Here the question is at which share of Al replaced by Ga the band gap of YAl2N3 (Cmc2_1) comes to 2.291 eV (within 0.010 eV). Calculations with PBEsol in SIESTA provide the answer. Runs are available at 0, 25, 50, 75 and 100 % and at no other settings.

Our first calculation was done at 25 %. It yields 2.201 eV. The value lies below the target. With only one point we cannot tell the direction, so we tried 50 % next and obtained 2.287 eV. This is within the tolerance of the target value, so the search ends here after two runs.